Finding the right net spin moment per atom among elemental crystals

We looked among 14 elemental crystals for one whose net spin moment per atom came to 4.7 μB, within 0.2 μB, calculating one candidate after another with PBEsol in FLEUR. Previous calculations supplied the starting point, namely the density of states near the Fermi level of each candidate, listed here.

| candidate | structure | DOS within 0.2 eV of the Fermi level (states/eV per atom) |
|---|---|---|
| Tb | hcp | 6.4 |
| Fe | fcc | 1.6 |
| Fe | bcc | 0.9 |
| Ni | bcc | 1.7 |
| Co | Fd-3m | 1.2 |
| Nd | hcp | 5.8 |
| Co | hcp | 0.8 |
| Dy | hcp | 14.4 |
| Dy | R-3m | 14.1 |
| Co | P6_3/mmc | 0.9 |
| Ni | I4/mmm | 1.4 |
| Pr | hcp | 6.0 |
| Mn | bcc | 2.0 |
| Co | fcc | 1.1 |

The choice of candidates drew on a pattern seen earlier in elemental crystals: where the density of states near the Fermi level was higher, the net spin moment per atom was mostly larger as well.

The calculation for Pr, the first candidate, gave 2.0 μB. Too low, and the search moved to a higher density of states near the Fermi level, choosing Dy (R-3m) (14.1 states/eV per atom), which gave 4.7 μB. This was the crystal in question, since its value lay within the tolerance of the target.